We want to find the biaxial strain in the (100) plane at which Zr4HfO10 (I4/m) has a density of 7.021 g/cm³, give or take 0.007 g/cm³. To find it, we run r2SCAN calculations in the unnamed code. The available settings are limited to 0, +0.5, +1 and +1.5 %.

At 0 %, the first calculation yields 7.114 g/cm³. Our current value is too high, and stretching a crystal usually lowers its density. The search therefore moves to +1 %, which gives 7.021 g/cm³. That does it: +1 % gives 7.021 g/cm³, close enough to the target of 7.021 g/cm³. In all, we made two runs.